# The volume per atom of crystals that contain fluorine: selecting a candidate with a desired value

Among 11 crystals that contain fluorine, a crystal is sought with a volume per atom of 23.16 Å³, within a tolerance of 0.60 Å³. The volume per atom of each candidate is calculated in turn with PET-MAD-S 1.6, using UPET 0.3.1. The table below gives the mean atomic mass of every candidate, which is known in advance.

```
candidate           mean atomic mass (u)
CsKSiF6 (F-43m)                     34.9
BiTeF (P6_3mc)                     118.5
Mg3Br4F2 (I4/mmm)                   47.8
CaBrF (P4/nmm)                      46.3
Ba4HCl4F3 (I-42m)                   62.4
SrPbF4 (P4/mmm)                     61.8
AlGaF6 (P4/mmm)                     26.3
ZrIn2F6 (C2/m)                      48.3
Cd3Br2Cl2F2 (Fmmm)                  67.3
MgF2 (fluorite)                     20.8
RbKMg2F6 (P4/mmm)                   28.7
```

For crystals that contain fluorine, earlier results suggest that a higher mean atomic mass usually accompanies a larger volume per atom, and the candidates are chosen with this in mind.

The first calculation, for ZrIn2F6, gives a volume per atom of 19.41 Å³. To raise the result, the search moves to a higher mean atomic mass, selecting Ba4HCl4F3 (62.4 u). The value obtained is 23.44 Å³. This identifies the crystal sought, and the search concludes after two runs.